### Matching a target maximum zone-centre phonon frequency without LO shift within crystals of space group Cm that contain phosphorus

Problem: from 12 crystals of space group Cm that contain phosphorus, find a crystal with a maximum zone-centre phonon frequency without LO shift of 495.7 cm⁻¹ (tolerance 40.0 cm⁻¹). The maximum zone-centre phonon frequency without LO shift is computed with PET-OMat-S in UPET for one candidate at a time. Earlier calculations give the following values of volume per atom for the candidates.

| candidate | volume per atom (Å³) |
|---|---|
| AlB2PN2 | 13.15 |
| Ga2In2AsP3 | 24.25 |
| AlIn4BAs5P | 25.03 |
| TaNbP4 | 16.21 |
| In3SbAsP | 30.80 |
| In5Sb2AsP2 | 30.86 |
| Ga5SbAs2P4 | 23.11 |
| In4SbAsP2 | 29.64 |
| Al3B3P2N4 | 10.92 |
| Al2In3As2P3 | 25.06 |
| Al2B3P2N3 | 10.17 |
| Al4SbAsP2 | 23.59 |

For crystals of space group Cm that contain phosphorus, earlier results suggest that a larger volume per atom usually comes with a lower maximum zone-centre phonon frequency without LO shift, so the choice follows that trend.

The calculation for In4SbAsP2, the first candidate, gives a maximum zone-centre phonon frequency without LO shift of 288.4 cm⁻¹. Since the value falls short of the target, we turn to a crystal with a smaller volume per atom, AlIn4BAs5P (25.03 Å³). Its result is 512.4 cm⁻¹. This matches the target of 495.7 cm⁻¹ within the tolerance. The crystal sought has been found.